The task is to find the share of Sr replaced by Ca at which BaSrO2 (P-6m2) has a lattice parameter c of 6.37 Å, within 0.01 Å, using PBEsol in VASP 6.6.1. Calculations are available only at the following settings: 0, 33.3, 66.7 and 100 %.

The run at 33.3 % comes first and gives 6.31 Å. The result lies below the target, and one run cannot show which way to move. The run at 0 % gives 6.37 Å. This is within the tolerance, which ends the search after two runs.